The question here is which of 13 crystals that contain barium reaches a mean nearest-neighbour distance of 1.9503 Å, within 0.0300 Å. Candidates are calculated one after the other with CHGNet 0.3.0, using the chgnet package. For every candidate, the mean atomic mass is already known. It is given in the following table.

| candidate | structure | mean atomic mass (u) |
|---|---|---|
| BaPd5 | P6/mmm | 112 |
| BaZnF4 | Cmc2_1 | 46 |
| BaSrHfTiO6 | P4/nmm | 55 |
| BaSrHf2O6 | P4/mmm | 68 |
| BaHfAl2O6 | P4/mmm | 47 |
| BaSrTi2O6 | I4mm | 42 |
| BaSrTi2O6 | P4mm | 42 |
| BaAu5 | P6/mmm | 187 |
| BaCaMn2O6 | P4/mmm | 38 |
| Ba2TiRuO6 | P4/mmm | 52 |
| BaB6 | Pm-3m | 29 |
| Ba2Fe2Se2Cl2O | I4/mmm | 70 |
| BaSrZrTiO6 | F-43m | 46 |

Among crystals that contain barium, earlier results suggest that a higher mean atomic mass mostly goes with a larger mean nearest-neighbour distance. The search uses this to choose the next candidate. The first candidate is BaSrHf2O6, and its mean nearest-neighbour distance comes out as 2.2515 Å. The last result is too high, so a crystal with a lower mean atomic mass is next: BaB6, whose mean atomic mass is 29 u. It gives 1.9477 Å. With this result the search is complete. It took two runs in total.